Goal: among 9 crystals of space group Cmmm that contain oxygen, a crystal with a band gap of 2.32 eV (within 0.09 eV). Each candidate was run singly with LDA (VWN) in FLEUR MaX-R8.1. The crystal structures had been relaxed with LDA before these calculations. Known beforehand, the mean atomic mass of each candidate is listed below.

```
candidate   mean atomic mass (u)
SnSiO4                     35.13
GePbO4                     57.30
TiPbO4                     53.18
HfNb2Pb3O9                 75.33
NbAlO4                     30.65
SiGeO4                     27.45
TiSiO4                     23.32
SiPbO4                     49.88
HfSiO4                     45.10
```

Among crystals of space group Cmmm that contain oxygen, a higher mean atomic mass had mostly gone with a smaller band gap in earlier results. The search was steered by this.

1. First candidate: HfNb2Pb3O9. Its band gap came out as 0.00 eV.
2. Since the value was too low, the next candidate needed a lower mean atomic mass. HfSiO4, at 45.10 u, was run and gave 1.79 eV.
3. A straight line through the last two results put the target at a mean atomic mass of about 36.15 u. Of those left, SnSiO4 came nearest (35.13 u) and gave 2.33 eV.

The value fell within the tolerance, so the search ended with this crystal.